At what biaxial strain in the (110) plane does the volume per atom of BaCaTi2O6 (P4/mmm) reach 12.363 Å³, within 0.040 Å³? Calculations with rigid-ion Morse in LAMMPS answer this. The choice of setting is limited to 0, +1.5, +3 and +4.5 %.

The first calculation is done at +3 %. It gives 12.647 Å³. So far the result is too high. Since stretching a crystal usually gives it more volume, the search moves to +1.5 %. The value there is 12.375 Å³. The search ends here, after two runs. The result is within the tolerance.